To find a crystal among 11 crystals of space group I-42m with a minimum direct gap of 2.259 eV (within 0.070 eV), I calculated candidates one at a time using AM05 in SIESTA 5.4.2.

From earlier calculations, the formation energy of each candidate is already known:

```
candidate   formation energy (eV/atom)
AlCd2CuTe4                     −0.2485
Rb2GaInSe4                     −0.9977
Mg2GaAgTe4                     −0.4815
Rb2ScInSe4                     −1.2729
InCd2AgSe4                     −0.4445
AlCd2AgTe4                     −0.2738
Zn2GeO4                        −1.4710
TiCdCu2Te4                     −0.1492
NaAlCd2Te4                     −0.4699
AlCd2AuTe4                     −0.2138
LiAlCd2Te4                     −0.4980
```

To pick the next candidate, it helps that earlier results for crystals of space group I-42m show the minimum direct gap mostly falling as the formation energy rises: a higher formation energy tends to mean a smaller minimum direct gap. I began with Mg2GaAgTe4 and got a minimum direct gap of 1.224 eV. With the last result too low, Rb2ScInSe4 follows (formation energy −1.2729 eV/atom, which is lower), and it gives 2.226 eV. It falls within the tolerance, so the crystal has been found.